Target band gap within crystals of four elements

Calculations with r2SCAN+D3(BJ) in VASP, one candidate at a time, look for a band gap of 1.079 eV within 0.040 eV among 9 crystals of four elements. Before these calculations, all structures were relaxed with LDA.

Each candidate with its mean atomic mass, known beforehand:

| candidate | mean atomic mass (u) |
|---|---|
| Ga3In2AuSb6 (P3m1) | 113.9 |
| La2GaInAg4 (R-3m) | 111.7 |
| Zn6Te2SeS3 (P3m1) | 68.6 |
| La2GaAg4Pb (R-3m) | 123.3 |
| Cd6Te2SeS3 (P3m1) | 92.1 |
| Al3GaAsP3 (R3m) | 39.8 |
| GaInSbAs (R3m) | 95.3 |
| BiSb3Te4S2 (Cm) | 114.9 |
| Ga3In2BSb6 (P3m1) | 98.3 |

The search is guided by earlier results for crystals of four elements: where the mean atomic mass is higher, the band gap is mostly smaller.

The first candidate, Al3GaAsP3, gives 1.678 eV. The value is above the target, so the next candidate has a higher mean atomic mass. This is Cd6Te2SeS3 (92.1 u), which gives 0.491 eV. A straight line through the last two results puts the target at a mean atomic mass of about 66.2 u. Nearest among those left is Zn6Te2SeS3 (68.6 u), giving 0.965 eV. Search ended without a match after three runs. The results so far and the search rule place the wanted mean atomic mass between 39.8 u and 68.6 u, but no untried candidate falls in that range. Closest result: Zn6Te2SeS3, with 0.965 eV.